Among 10 crystals of space group Pbcn, we look for a band gap of 3.1 eV, within 0.2 eV, by computing one candidate at a time with HSE06@PBE in GPAW. A preceding relaxation with PBEsol provides the crystal structures used here.

The table below lists the mean atomic mass, which we know in advance for all candidates.

```json
[
  {"candidate": "SnO2", "mean atomic mass (u)": 50},
  {"candidate": "ZrS2", "mean atomic mass (u)": 52},
  {"candidate": "ZrSe2", "mean atomic mass (u)": 83},
  {"candidate": "ZnF2", "mean atomic mass (u)": 34},
  {"candidate": "TaAlO4", "mean atomic mass (u)": 45},
  {"candidate": "Al2O3", "mean atomic mass (u)": 20},
  {"candidate": "Y2O3", "mean atomic mass (u)": 45},
  {"candidate": "Y2S3", "mean atomic mass (u)": 55},
  {"candidate": "ZrO2", "mean atomic mass (u)": 41},
  {"candidate": "MgNb2O6", "mean atomic mass (u)": 34}
]
```

The choice of candidates follows a trend seen in earlier results for crystals of space group Pbcn. In these, a higher mean atomic mass usually comes with a smaller band gap. We start with Al2O3 and obtain a band gap of 7.4 eV. The result lies above the target, which points to ZrS2 with its higher mean atomic mass of 52 u. It yields 1.6 eV. To bring the value up, we move to ZrO2, which has a lower mean atomic mass (41 u). Its result is 5.8 eV. A straight line through the last two results puts the target at a mean atomic mass of about 48 u. Of the remaining candidates, SnO2 comes closest (50 u) and gives 3.0 eV. The crystal thus meets the target of 3.1 eV, and no further candidate is needed.